# A target change in volume per atom among point defects in crystals that contain indium

We want to find, among 13 point defects in crystals that contain indium, a crystal whose change in volume per atom is −2.1 %, allowing 0.1 %. The change in volume per atom is calculated for one candidate after another with GFN1-xTB in tblite. The following table lists the distance to the site's neighbours for each candidate, taken from earlier calculations.

```
candidate      crystal structure                                                                defect  mean distance to neighbours (Å)
Al5In2P7                     R3m                                            Ge-doped, cell of 42 atoms                             2.46
AlIn2AsP2                   P3m1                                            Se-doped, cell of 24 atoms                             2.55
AlGa2In3P6                  P31m                                            Hg-doped, cell of 36 atoms                             2.58
AlGa3InAs5                   R3m                                            Sn-doped, cell of 30 atoms                             2.67
Ga2InP3                       Cm                     25% Mg, −3.6% biaxial strain in the (11-20) plane                             2.40
Al3Ga2InAs3P3                 Cm                                             S-doped, cell of 36 atoms                             2.51
Ga5InBAs7                    R3m                                                                20% Be                             2.30
In5AsP4                      R3m                                                              8.33% Sn                             2.77
AlIn4As2P3                   R3m                                            Se-doped, cell of 30 atoms                             2.68
Ga4InAs5                     R3m                                            Mg-doped, cell of 40 atoms                             2.48
InAs                        Imm2  Si-doped, +2.25% biaxial strain in the (110) plane, cell of 32 atoms                             2.33
Al2GaInP4                     Pm                                            Sn-doped, cell of 32 atoms                             2.59
InMo6Se8                     R-3                                             B-doped, cell of 30 atoms                             2.25
```

For point defects in crystals that contain indium, earlier results suggest that where the distance to the site's neighbours is larger, the change in volume per atom is mostly larger as well. That points us toward the next candidate.

We start with Sn-doped Al2GaInP4, which gives −0.8 %. The result exceeds the target. Next comes Mg-doped Ga4InAs5, with a smaller distance to the site's neighbours of 2.48 Å, and it gives −0.5 %. With Mg-doped Ga4InAs5, the value went the wrong way despite the rule of thumb. Evidently the distance to the site's neighbours is not the only factor, and the search goes on. We are above the target, so we move to a smaller distance to the site's neighbours and take Si-doped InAs (2.33 Å). The result is −2.1 %. This crystal satisfies the requirement, and we can stop after three runs.